**Which shear strain between [0001] and [11-20] yields the wanted mean nearest-neighbour distance in Li3Ga2 (R-3m)**

At what shear strain between [0001] and [11-20] does the mean nearest-neighbour distance of Li3Ga2 (R-3m) reach 2.6118 Å, within 0.0020 Å? Calculations with PBEsol in VASP answer this. Only 0, +1.8, +3.6 and +5.4 % are open to calculation.

Start at +1.8 %. This gives 2.6241 Å.

That is too high. One run does not show which way to go, so we try +3.6 %. This gives 2.6104 Å. Close enough to the target of 2.6118 Å. The search ends after two runs.